This memo records a search among 10 crystals of three elements for a Debye temperature of 80.9 K within 8.0 K, calculating one candidate at a time with PET-OMat-S in UPET.

Volume per atom for each candidate, from earlier calculations:

\begin{tabular}{lrr}
\hline
candidate & structure & volume per atom (Å³) \\
\hline
GaIn3P4 & Amm2 & 25.02 \\
SrPtSi3 & I4mm & 18.83 \\
Na2PdAs2 & Cmcm & 23.31 \\
CoW4P & P4/mcc & 14.21 \\
Zr2Ta3N5 & I4/mmm & 11.34 \\
Ge2SnAs & Pmm2 & 22.06 \\
Zr6TeSe5 & P-62m & 20.67 \\
YAl4N5 & R-3m & 9.64 \\
CsRbBr8 & Pc & 41.45 \\
HfSnC2 & P3m1 & 16.21 \\
\hline
\end{tabular}

Earlier results for crystals of three elements show that a larger volume per atom mostly goes with a lower Debye temperature. This guides the choice among crystals of three elements. Starting with YAl4N5, the calculated Debye temperature is 855.0 K. To bring the value down, a crystal with a larger volume per atom is taken: CsRbBr8, at 41.45 Å³. Its result is 77.5 K. This crystal meets the target of 80.9 K within tolerance. The search ends after two runs.